This search seeks the pressure at which the lattice parameter a of ZnPbTe2 (I4/mcm) equals 7.92 Å within 0.01 Å, computed with AM05 in SIESTA 5.4.2. Calculations are available only at 0, 1, 2, 3 and 4 GPa.

The first run, at 2 GPa, gives 7.81 Å.

Because pressure usually shortens the lattice parameters, a value that is too low points to 1 GPa. It gives 7.86 Å.

The last two results, joined by a straight line, meet the target near −0.2 GPa. At 0 GPa, the closest available setting, the value is 7.92 Å.

With this result within tolerance, the search for 7.92 Å ends.